## Finding the thickness of a film with (001) faces at which MoGe2 (Pnma) reaches a target density of states near the Fermi level

Target: a density of states near the Fermi level of 0.481 states/eV per atom (tolerance 0.030 states/eV per atom) for MoGe2 (Pnma), to be reached by adjusting the thickness of a film with (001) faces. Method rev-vdW-DF2, code CP2K 2026.2. Structure relaxation was done separately, with PBEsol, before these calculations. No settings other than 4.3, 8.5, 12.8 and 17.1 Å can be run.

The search begins at 12.8 Å, which gives 0.376 states/eV per atom. This is under the target. A second point is needed to see which way to move, so the next run is at 17.1 Å: 0.310 states/eV per atom.

Since the last step increased the distance to the target, the search turns to 8.5 Å. The result is 0.496 states/eV per atom. That meets the target of 0.481 states/eV per atom. Search complete.